Biaxial strain in the (010) plane needed for a given in-plane stress of MgHfSi2O7 (C2)

Which biaxial strain in the (010) plane gives MgHfSi2O7 (C2) an in-plane stress of 5.8 GPa, within 0.6 GPa? Runs with PBE in the unnamed code are used to find it. Runs are available only at -2.4, -1.2, +1.2 and +2.4 %.

Starting at -2.4 %, the calculation gives -5.7 GPa. The last result was too low. The next setting was chosen on the side indicated by a known effect. That effect is that more stretching needs more tensile stress. With +1.2 %, the value is 2.8 GPa. A linear estimate from the last two runs puts the target near +2.5 %. The closest setting is +2.4 %, which gives 5.5 GPa. No further runs are needed. The tolerance is met.

The following table gives every run from the text above. The rows follow the order of the runs.

| strain (%) | in-plane stress (GPa) |
|---|---|
| -2.4 | -5.7 |
| 1.2 | 2.8 |
| 2.4 | 5.5 |